For TaNbO4 (Cmmm) I wanted the pressure at which the lattice parameter a reaches 6.8224 Å, within 0.0080 Å. I searched for it with MACE-MPA-0 calculations in MACE. The available settings are 0, 5, 10 and 20 GPa. No runs are possible between or beyond these values.

The first run, at 0 GPa, gave 6.9794 Å. At this point the result was too high. It is known that pressure usually shortens the lattice parameters, and that told me which side to search on. The next setting was 5 GPa, with a result of 6.9310 Å. A linear estimate from the last two runs points to about 16.2 GPa. I used 20 GPa, the closest available setting, and it gave 6.8244 Å. Since this lies within the tolerance, no further runs were needed. The search took three runs in total.